We searched 12 crystals of space group P4/mmm for one with a degree of spin polarisation near the Fermi level of 97.7 %, within 4.0 %. Each candidate was calculated in turn with r2SCAN in the unnamed plane-wave code.

The table below lists the mean nearest-neighbour distance of each candidate from earlier calculations.

| candidate | mean nearest-neighbour distance (Å) |
|---|---|
| Ba2HfRuO6 | 2.196 |
| ZrCrN2 | 2.208 |
| Sr2RuPbO6 | 2.164 |
| Nb2CoCu | 2.682 |
| Al2CoCu | 2.485 |
| FePd | 2.675 |
| FeCoPt2 | 2.670 |
| Cu2PtRh | 2.564 |
| Ca2Cr2O5 | 2.046 |
| Mn4Co3Ni | 2.472 |
| FePt | 2.684 |
| KLaCr2O6 | 2.045 |

Earlier results for crystals of space group P4/mmm show that those with a larger mean nearest-neighbour distance mostly have a lower degree of spin polarisation near the Fermi level. We used this to guide the choice. The first calculation, for FeCoPt2, gives 35.3 %. The value is too low. The next candidate, Sr2RuPbO6, has a smaller mean nearest-neighbour distance of 2.164 Å and gives 33.4 %. Sr2RuPbO6 does not follow the rule of thumb, since its result lies further from the target. The mean nearest-neighbour distance is not the only factor. To raise the result, we chose KLaCr2O6, whose mean nearest-neighbour distance is smaller (2.045 Å). This gives 100.0 %. This is the crystal that was sought.